## Choosing from crystals of space group P2_1/m on the basis of Debye temperature

Which of 11 crystals of space group P2_1/m has a Debye temperature of 205.00 K, within 10.00 K? The Debye temperature is calculated for one candidate at a time with MACE-MPA-0 in MACE 0.3.16. Values of the mean nearest-neighbour distance from earlier calculations are given for each candidate in the table below.

| candidate | mean nearest-neighbour distance (Å) |
|---|---|
| Pt2SiGe | 2.4557 |
| NiPdSi2 | 2.3443 |
| Na5InGe2 | 2.8999 |
| NiPdGe2 | 2.4183 |
| Pd2SiGe | 2.4801 |
| Y2Si2O7 | 1.7420 |
| MnCrO4 | 1.9226 |
| Co5AgPd | 2.4875 |
| TiVO4 | 1.8222 |
| PdPtSi2 | 2.4374 |
| FeCo2Pd | 2.5050 |

For crystals of space group P2_1/m, earlier calculations indicate that the Debye temperature is mostly lower where the mean nearest-neighbour distance is larger. The selection of candidates follows this trend. The search begins with NiPdSi2, which gives 436.77 K. The result exceeds the target. The next candidate is therefore Na5InGe2, whose mean nearest-neighbour distance is larger at 2.8999 Å, and it yields 206.01 K. As the value meets the target of 205.00 K within the tolerance, the search ends with this crystal.